Which of 14 films that contain arsenic has an electron affinity of 3.7 eV, within 0.1 eV? The electron affinity is calculated for one candidate at a time, with LDA in SIESTA. Relaxation of the structures was done earlier, with PBE.

Earlier calculations give the band gap of each candidate. The table lists these values.

| candidate | crystal structure | film | band gap (eV) |
|---|---|---|---|
| GaAs(10-10) | wurtzite | 7.0 Å | 1.1 |
| Ga2In3AsP4(11-20) | R3m | 4.1 Å | 1.8 |
| GaAlAs2(100) | P-4m2 | 10.2 Å | 0.8 |
| GaInAs2(11-20) | R3m | 6.3 Å | 0.4 |
| GaIn5As6(010) | Cm | 6.5 Å | 0.6 |
| InAs(11-20) | wurtzite | 8.7 Å | 1.0 |
| AlIn2AsP2(11-20) | P3m1 | 6.2 Å | 0.6 |
| AlGa2SbAs2(010) | Cm | 8.4 Å | 1.0 |
| Al5AsP4(100) | I-4 | 13.2 Å | 0.4 |
| Ca4AsPI2(010) | C2/m | 8.7 Å | 1.5 |
| Al2Ga3As5(100) | Imm2 | 8.1 Å | 1.1 |
| In3As2P(11-20) | P3m1 | 4.3 Å | 1.7 |
| GaInBAs3(11-20) | P3m1 | 3.9 Å | 1.5 |
| AlGa2As3(11-20) | P3m1 | 10.2 Å | 0.8 |

We choose candidates using a trend in earlier results for films that contain arsenic. In these, the electron affinity is mostly smaller when the band gap is larger.

We start with GaInBAs3(11-20), which gives 3.9 eV. Too high. A crystal with a larger band gap is next. In3As2P(11-20) has 1.7 eV and gives 3.7 eV. The target of 3.7 eV is met by In3As2P(11-20), with 3.7 eV, after two runs.